Among 13 films that contain chromium, which one has a net spin moment per atom of 0.691 μB, within 0.030 μB? Calculations with PBEsol in Quantum ESPRESSO 7.5 check one candidate at a time.

Each candidate has a known mean nearest-neighbour distance from earlier calculations. See the table.

| candidate | crystal structure | film | mean nearest-neighbour distance (Å) |
|---|---|---|---|
| CrSn2(0001) | P6_422 | 9.9 Å | 2.80 |
| CrO2(001) | P4_2/mnm | 5.8 Å | 1.75 |
| YCrO4(001) | I4_1/a | 8.4 Å | 1.79 |
| TiCrO4(100) | Cmmm | 6.4 Å | 1.81 |
| Cr6Co(111) | – | 11 Å, Co at the surface | 2.35 |
| VCrO4(110) | Cmcm | 4.6 Å | 1.81 |
| CrRu2Si(110) | Heusler | 8.3 Å | 2.47 |
| BaCr2As2(101) | I4/mmm | 11.5 Å | 2.59 |
| CrPdSbAs(10-10) | – | 7 Å, As at the surface | 2.56 |
| CrFe2(001) | Fmmm | 17.8 Å | 2.40 |
| TaCrO4(110) | I4_1md | 9.3 Å | 1.90 |
| CrPdSb2(10-10) | P-3m1 | 14.1 Å | 2.70 |
| CrPbO4(010) | Cmmm | 6.7 Å | 1.95 |

Among films that contain chromium, earlier results link mean nearest-neighbour distance and net spin moment per atom. A larger mean nearest-neighbour distance mostly means a larger net spin moment per atom. We pick candidates on that basis.

The calculation for CrRu2Si(110) comes first. It gives a net spin moment per atom of 0.471 μB. Below the target. The next candidate, CrPdSb2(10-10), has a larger mean nearest-neighbour distance of 2.70 Å. It gives 0.760 μB. Draw a straight line through the last two results. It meets the target at a mean nearest-neighbour distance of about 2.65 Å. So we try BaCr2As2(101), whose mean nearest-neighbour distance is 2.59 Å. It gives 1.042 μB. The result for BaCr2As2(101) moved away from the target. This goes against the rule of thumb. So the mean nearest-neighbour distance is not all that counts. The search goes on. Being above the target, this result leads us to CrPdSbAs(10-10), which has a smaller mean nearest-neighbour distance of 2.56 Å. The calculation returns 0.698 μB. This crystal fits. The search stops here.